We search for the pressure at which the band gap of Ca2GeSnF8 (P4mm) reaches 3.902 eV within 0.020 eV, using r2SCAN+rVV10 calculations in VASP 6.6.1. The available settings are limited to 0, 1, 2, 3 and 4 GPa.

The search begins at 4 GPa, which gives 3.759 eV. Since the first run starts from the edge of the range and gives too low a value, the search can only move one way. The run with 3 GPa follows and gives 3.815 eV. The last two runs define a straight line that meets the target at about 1.4 GPa. We therefore calculate at 1 GPa, the nearest option, which gives 3.966 eV. From a straight line through the two most recent runs, the target lies at roughly 1.8 GPa. At 2 GPa, the closest available setting, we find 3.899 eV. The result meets the target of 3.902 eV within the tolerance, so the search stops after four runs.